We look for the strain along [1-100] under uniaxial stress that gives W2Se3S (P3m1) a volume per atom of 19.010 Å³, to within 0.010 Å³, using PBE+D3(BJ) in GPAW. The only settings we can calculate are -1.5, -1, -0.5 and 0 %.

Starting point 0 %. Result: 19.161 Å³.

The value so far is too high. Since stretching a crystal usually gives it more volume, the next run moves to −0.5 %, which gives 19.097 Å³.

Drawing a straight line through the last two points puts the target near −1.18 %. At −1 %, the nearest option, we obtain 19.033 Å³.

Still short of the target after a step in the right direction. A run further on, at −1.5 %, gives 18.970 Å³.

No setting meets the target. The neighbouring settings −1.5 % and −1 % bracket 19.010 Å³, yet both miss the tolerance. −1 % comes closest at 19.033 Å³, and linear interpolation puts the target near −1.18 %.